Choosing the pressure for a target band gap in GaInN2 (P3m1)

Our goal here: a band gap of 1.057 eV for GaInN2 (P3m1), within 0.010 eV, by choosing the right pressure. All runs are done with G0W0@PBE in VASP. The geometries come from an earlier relaxation with PBE. You can pick from 0, 2, 4, 6 and 8 GPa, and no other settings are possible for the runs.

We start at 0 GPa and get 0.786 eV. The first run used the setting at one end of the range, and its result was too low. That leaves only the settings on one side, so the next run uses 2 GPa, which gives 0.859 eV. Fitting a straight line to the last two points gives about 7.4 GPa. The closest setting we can use is 8 GPa, with a result of 1.055 eV. That is close enough to 1.057 eV, and the search ends after three runs.